Finding the pressure that gives TaVO5 (P2_1/m) a desired volume per atom

To find out which pressure gives TaVO5 (P2_1/m) a volume per atom of 11.8 Å³, within 0.1 Å³, we carry out a series of PBEsol calculations in VASP 6.6.1. Calculations are available only at the following settings: 0, 5, 10 and 20 GPa.

The search opens with a run at 0 GPa, which gives 12.8 Å³. With the result too high, we can rely on a simple physical fact: pressure lowers the volume per atom. The setting that this suggests next is 10 GPa, and it gives 12.2 Å³. The last two runs, joined by a straight line, suggest about 16.7 GPa. We therefore try 20 GPa, the nearest available setting, which gives 11.7 Å³. The result lies within the tolerance of the target value, so no further runs are needed.

Each run mentioned above appears in the table that follows, listed in the sequence in which it was made.

```
pressure (GPa)  volume per atom (Å³)
0                               12.8
10                              12.2
20                              11.7
```